# A search among crystals that contain platinum for a prescribed density

Which of 11 crystals that contain platinum has a density of 6.83 g/cm³, to within 0.30 g/cm³? To answer this, candidates are calculated one after another with PBE in SIESTA.

The mean atomic mass of each candidate is already known and is listed below.

```json
[
  {"candidate": "PtSi", "structure": "P2_13", "mean atomic mass (u)": 111.6},
  {"candidate": "CoCuPt", "structure": "P3m1", "mean atomic mass (u)": 105.9},
  {"candidate": "TiAl8Pt3", "structure": "C222", "mean atomic mass (u)": 70.7},
  {"candidate": "NiPdPtRu", "structure": "Pmmm", "mean atomic mass (u)": 115.3},
  {"candidate": "AgPtRh3", "structure": "R3m", "mean atomic mass (u)": 122.3},
  {"candidate": "NiPtAs", "structure": "P4/nmm", "mean atomic mass (u)": 109.6},
  {"candidate": "Ni2PdPtSi2", "structure": "P3m1", "mean atomic mass (u)": 79.2},
  {"candidate": "Al6Cu5Pt", "structure": "Pmmm", "mean atomic mass (u)": 56.2},
  {"candidate": "Pd3PtGe4", "structure": "Pm", "mean atomic mass (u)": 100.6},
  {"candidate": "AgPt", "structure": "P4/mmm", "mean atomic mass (u)": 151.5},
  {"candidate": "Cu6Pt", "structure": "C2/m", "mean atomic mass (u)": 82.3}
]
```

For crystals that contain platinum, earlier results indicate that the density is mostly higher where the mean atomic mass is higher. This trend is used to choose the next candidate.

The first candidate is CoCuPt, with a calculated density of 13.33 g/cm³.

As the result exceeds the target, the next candidate should have a lower mean atomic mass. Al6Cu5Pt, at 56.2 u, is chosen and yields 6.79 g/cm³.

The search among the crystals is therefore complete, with this crystal meeting the target of 6.83 g/cm³.